Setting the mean nearest-neighbour distance of Al2BiP (R3m) through the biaxial strain in the (11-20) plane

This workflow searches for the biaxial strain in the (11-20) plane that brings the mean nearest-neighbour distance of Al2BiP (R3m) to 2.478 Å (tolerance 0.001 Å). Each run is a PBE calculation in VASP 6.6.1. The workflow supports runs at the following settings only: -0.75, 0, +0.75 and +1.5 %.

A first calculation at 0 % returns 2.490 Å. Because stretching a crystal usually moves its atoms apart and the current value is too high, the workflow selects -0.75 % as the next setting. It returns 2.478 Å. As this falls within the tolerance, the search is complete after two runs.